A search over the biaxial strain in the (001) plane for a chosen effective electron mass of Si2CN4 (Aea2)

The question here is which biaxial strain in the (001) plane brings the effective electron mass of Si2CN4 (Aea2) to 1.520 mₑ within 0.008 mₑ, and we address it with GFN1-xTB in tblite. Because the runs could be performed only at 0, +1.2, +2.4 and +3.6 %, the search for the wanted value is restricted to these settings.

Starting at 0 %, the calculation returns 1.602 mₑ. With the first run at a limit of the range and its value too high, the search could move in one direction only. It turned next to +1.2 %, and the result was 1.522 mₑ. This meets the target of 1.520 mₑ within the tolerance, and the search stops.